A crystal with a formation energy of -0.599 eV/atom, within 0.020 eV/atom, was searched for among 10 crystals of space group I4mm that contain silicon. To this end, the formation energy was computed with GPAW, using PBE, for one candidate at a time. The following table lists the candidates together with their mean nearest-neighbour distance, taken from earlier calculations.

| candidate | mean nearest-neighbour distance (Å) |
|---|---|
| MoSiGe | 2.64 |
| NiPt3Si4 | 2.41 |
| SrGaNi2Si | 2.51 |
| Pt3IrSi4 | 2.44 |
| WSiGe | 2.65 |
| LaCo2SiGe | 2.48 |
| CoPdRuSi6 | 2.39 |
| PdPt3Si4 | 2.45 |
| CoPt3Si4 | 2.41 |
| SrCdSi3 | 2.71 |

Earlier results for crystals of space group I4mm that contain silicon show that those with a larger mean nearest-neighbour distance mostly have a higher formation energy. This trend was used to guide the choice of candidates. The calculation for SrGaNi2Si, chosen as the first candidate, yielded -0.479 eV/atom. This result is too high, so a crystal with a smaller mean nearest-neighbour distance was chosen next: Pt3IrSi4, whose mean nearest-neighbour distance is 2.44 Å. It gave -0.590 eV/atom. With this value, the crystal sought was found, and no further candidates were examined.